The goal is to find, among 11 crystals of space group Fddd that contain sulfur, a crystal with a density of 3.006 g/cm³. A deviation of 0.060 g/cm³ is accepted. The density of each candidate is computed separately with r2SCAN in VASP. The table below lists the mean atomic mass of each candidate, which is already known.

| candidate | mean atomic mass (u) |
|---|---|
| Na2SO4 | 20.29 |
| Cs2TaAgS4 | 85.36 |
| K2TaAgS4 | 61.91 |
| K2VAgS4 | 45.66 |
| Ag2SO4 | 44.54 |
| K2AgSbS4 | 54.51 |
| Cs2LiVS4 | 56.49 |
| Rb2LiVS4 | 44.63 |
| Rb2TaAgS4 | 73.50 |
| K2NbAgS4 | 50.90 |
| K2LiVS4 | 33.04 |

Among crystals of space group Fddd that contain sulfur, a higher mean atomic mass mostly goes with a higher density. The search uses this rule to choose the next candidate. The calculation for Rb2TaAgS4 comes first. It yields 4.037 g/cm³. The target is lower than this result. A candidate with a lower mean atomic mass is therefore chosen. K2AgSbS4, at 54.51 u, gives 3.123 g/cm³. The target is estimated at a mean atomic mass of about 52.08 u by a straight line through the last two points, and K2NbAgS4, with 50.90 u, is the closest remaining choice. It gives 3.027 g/cm³. This crystal meets the requirement. The search ends after three runs.